Finding the share of Bi replaced by Sb that gives MgBi2O6 (P4_2/mnm) a wanted density

Question: at what share of Bi replaced by Sb is the density of MgBi2O6 (P4_2/mnm) equal to 5.87 g/cm³, within 0.09 g/cm³? Method: PBEsol calculations with the unnamed code. The choice is limited to 0, 25, 50, 75 and 100 %, the only settings at which runs can be made.

Start with 25 %: the result is 7.33 g/cm³. Too high. To learn which way to move, we run a second time at 50 % and get 6.90 g/cm³.

Right direction, but not far enough. The next run, at 75 %, gives 6.43 g/cm³. We need to go further in the same direction. At 100 %, the result is 5.93 g/cm³. This is within the tolerance, so the search stops here.